## A wanted effective electron mass among crystals that contain zinc

Target: an effective electron mass of 0.406 mₑ, within 0.020 mₑ. Candidates: 12 crystals that contain zinc. I calculate them one by one with LDA, in SIESTA. The structures were relaxed beforehand with PBEsol. From previous calculations, the candidates have the following minimum direct gaps:

\begin{tabular}{lrr}
\hline
candidate & structure & minimum direct gap (eV) \\
\hline
Zn3BeSeS3 & R3m & 2.0 \\
Zn2CdHgS4 & P3m1 & 0.7 \\
ZnHgS2 & P3m1 & 0.4 \\
ZrZnO3 & R3c & 3.9 \\
Zn2Pb3Se2S3 & R3m & 1.0 \\
ZnSnP2 & I-42d & 0.9 \\
MgZn2Cd2Te5 & Imm2 & 1.1 \\
Mg2Zn4Te3S3 & P3m1 & 0.7 \\
MgZn2O3 & P3m1 & 1.4 \\
Sc2ZnO4 & R3m & 3.1 \\
ZnAl2S4 & spinel & 2.3 \\
Zn3Cd3SeS5 & P3m1 & 0.7 \\
\hline
\end{tabular}

I rely on a trend seen in earlier results for crystals that contain zinc: a larger minimum direct gap usually means a larger effective electron mass.

First candidate: Mg2Zn4Te3S3. Result: 0.190 mₑ.

Too low a result was obtained, and the next candidate, Zn3BeSeS3, was picked for its larger minimum direct gap of 2.0 eV. Its result is 0.178 mₑ.

Zn3BeSeS3 went the wrong way, contrary to the rule of thumb. The minimum direct gap does not decide everything. The search goes on. To bring the value up, the next candidate has a larger minimum direct gap: Sc2ZnO4 (3.1 eV). The result is 0.794 mₑ.

A linear estimate gives a minimum direct gap of about 2.4 eV. Among the remaining candidates, ZnAl2S4 is closest with 2.3 eV. It gives 0.398 mₑ.

So this is the one, and I stop here.